Among 14 crystals that contain germanium, which one has a minimum direct gap of 1.928 eV, within 0.100 eV? We calculate the minimum direct gap one candidate at a time with SCAN in VASP. The geometries used here come from an earlier relaxation with PBE. We already know the mean atomic mass of all the candidates:

```
candidate         mean atomic mass (u)
Sc2GeTe4 (I-4m2)                 96.13
Si2Ge3Sn (I-4m2)                 65.46
Si2GeSnO8 (Cmmm)                 31.29
SiGeO4 (P2_1/c)                  27.45
Si3Ge (R3m)                      39.22
Si2GeS6 (C222)                   35.68
Si2GeSnO8 (P2/m)                 31.29
SiGe (wurtzite)                  50.36
SiGe2SnO8 (Pmmm)                 35.00
Ti3GeO8 (P2/m)                   28.69
SiGe2C3 (Cm)                     34.90
MgGeN2 (P3m1)                    31.24
Si4GeC5 (R3m)                    24.50
ZnGeN2 (R-3m)                    41.51
```

We lean on earlier results for crystals that contain germanium here, which show that those with a higher mean atomic mass mostly have a smaller minimum direct gap.

First up is Si4GeC5, which gives 3.086 eV. The result is too high, so a crystal with a higher mean atomic mass comes next: SiGe, with a mean atomic mass of 50.36 u. It gives 0.686 eV. Drawing a straight line through the last two points, the target should sit near a mean atomic mass of 36.98 u. The closest remaining candidate is Si2GeS6, at 35.68 u, which gives 1.618 eV. A straight line through the last two results puts the target at a mean atomic mass of about 30.80 u. Among the candidates left, MgGeN2 comes nearest with 31.24 u, and it gives 0.283 eV. The result for MgGeN2 moved away from the target, against the rule of thumb, so the mean atomic mass isn't the whole story. Still, the search goes on. We're below the target, so we pick SiGeO4, whose mean atomic mass of 27.45 u is lower. That gives 3.268 eV. The value lies above the target. A crystal with a higher mean atomic mass should help, so Ti3GeO8 (28.69 u) is next, giving 1.965 eV. That settles it: this crystal is the one we were looking for.